This section records a search for the strain along [100] under uniaxial stress that brings the volume per atom of LiNbSO (Pmm2) to 15.44 Å³, with a tolerance of 0.01 Å³. All runs use PBE in SIESTA. Calculations are available only at the following settings: -2.4, -1.6, -0.8 and 0 %.

The search begins at 0 %, which gives 15.52 Å³.

The next run uses -1.6 % and gives 15.37 Å³. This choice follows from the value so far being too high, since stretching a crystal usually gives it more volume.

A straight line through the last two runs reaches the target at about -0.85 %. The nearest available setting is -0.8 %, which gives 15.44 Å³.

The result agrees with the target of 15.44 Å³ within the tolerance, so the search stops here.